Which biaxial strain in the (0001) plane brings the mean nearest-neighbour distance of ScInO3 (R3c) to 2.0801 Å, within 0.0030 Å? Calculations with PET-MAD-S 1.6 in UPET 0.3.1 can answer this. The available settings are limited to -2.4, -1.2, 0, +1.2 and +2.4 %, so the answer has to be taken from among these.

At −2.4 %, the calculation gives 2.0525 Å.

Because stretching a crystal usually moves its atoms apart, and the current value is too low, the appropriate next step is 0 %. The run there gives 2.0783 Å. This agrees with 2.0801 Å within the tolerance, so no further runs are needed.